Which of 10 crystals of two elements has a band gap of 1.0 eV, within 0.1 eV, is determined by calculating the band gap of one candidate at a time with RPBE in PySCF. The calculations used structures previously relaxed with PBE. The mean atomic mass of each candidate is already known and is listed below.

```
candidate         mean atomic mass (u)
AlSb (wurtzite)                     74
SiC (NiAs type)                     20
NbW (CsCl type)                    138
Si3Ge (R3m)                         39
LaTe (rock salt)                   133
NaH (rock salt)                     12
Si3Sn (R3m)                         51
PtSi (Pnma)                        112
GeO2 (rutile)                       35
CdTe (rock salt)                   120
```

The selection relies on a trend seen in earlier results for crystals of two elements: a higher mean atomic mass mostly accompanies a smaller band gap. The first candidate is LaTe, with a calculated band gap of 0.0 eV. As the result lies below the target, AlSb is chosen next for its lower mean atomic mass of 74 u. It yields 1.0 eV. This lies within the tolerance, which identifies this crystal as the one sought.